The aim is to find the strain along [0001] under uniaxial stress at which LuAuSi (P-6m2) has a density of states near the Fermi level of 0.240 states/eV per atom, to within 0.005 states/eV per atom. Calculations were performed with r2SCAN+D4 using VASP 6.6.1. The crystal structures were relaxed beforehand with r2SCAN. Calculations are available only at the following settings: 0, +0.75, +1.5 and +2.25 %.

The search begins at 0 %, where the result is 0.215 states/eV per atom. A value that is too low at the outermost setting leaves only one direction open. This was the outcome of the first run, and the search continued with +0.75 %, which gave 0.239 states/eV per atom. As the result falls within the tolerance, the search is complete.